# Which strain along [010] under uniaxial stress gives AlCuAgPt (Pmmm) the wanted uniaxial stress

Runs with optB88-vdW in VASP were used to locate the strain along [010] under uniaxial stress at which the uniaxial stress of AlCuAgPt (Pmmm) equals 0.5 GPa to within 0.1 GPa. Runs are restricted to the following settings: -1.6, -0.8, +0.8 and +1.6 %.

Starting at -1.6 %, the result is -0.9 GPa.
So far the value is too low. The next setting follows from the fact that more stretching needs more tensile stress, which points to -0.8 %. Its result is -0.5 GPa.
The direction was right, but the step was too small. Going further to +0.8 % gives 0.5 GPa.
At +0.8 % the result is 0.5 GPa, so the target is met after three runs.